### How the biaxial strain in the (100) plane can be chosen to give Ga2AsP (P-4m2) a set minimum direct gap

The question for Ga2AsP (P-4m2) is this: at which biaxial strain in the (100) plane does its minimum direct gap come to 1.447 eV, within 0.020 eV? Calculations with r2SCAN in the unnamed code will tell us. The calculations, however, can be carried out only at -0.5, 0, +0.5 and +1 %, so any answer has to come from among these settings.

The first run, at 0 %, gives 1.591 eV.

We are above the target and need a second point to see which way to go. At +0.5 % the calculation gives 1.492 eV.

That step moved the right way yet fell short, so the next run is at +1 %, further along, and it yields 1.388 eV.

Between the neighbouring settings +0.5 % and +1 % the result passes through the target of 1.447 eV, but neither of them lands within the tolerance. The best we can offer is +0.5 %, at 1.492 eV. A straight line through the two results suggests that the target corresponds to roughly +0.72 %.